Which biaxial strain in the (100) plane brings the volume per atom of MnCo6Pt (P4/mmm) to 10.99 Å³, within 0.02 Å³? Calculations with PBEsol, done in VASP, settle this. The choice of setting is limited to -0.75, 0, +0.75 and +1.5 %.

Run 1 is at −0.75 %. It gives 10.83 Å³. Result so far: too low. From physics, stretching a crystal usually gives it more volume. The search therefore continues with +0.75 %, which gives 11.03 Å³.

Between −0.75 % and +0.75 % the value crosses the target. A run at 0 % follows and gives 10.93 Å³. Settings 0 % and +0.75 % are neighbours. Their results bracket 10.99 Å³, but neither lies within the tolerance. No setting in between is available. Best result: +0.75 %, with 11.03 Å³. Estimate from a straight line: about +0.45 %.